Question: at what share of Ga replaced by Al is the volume per atom of GaCuS2 (R-3m) equal to 18.642 Å³, within 0.040 Å³? Method: HSE06 calculations with the unnamed code. Only the settings 0, 33.3, 66.7 and 100 % are available for runs.

A first run at 66.7 % gives 18.909 Å³. This is above the target, but one point does not give a direction. A second run at 100 % gives 18.637 Å³. The result is within the tolerance, so no more runs are needed. The search took two runs. Between the runs, exactly 18.642 Å³ would lie at about 99.4 %, by interpolation.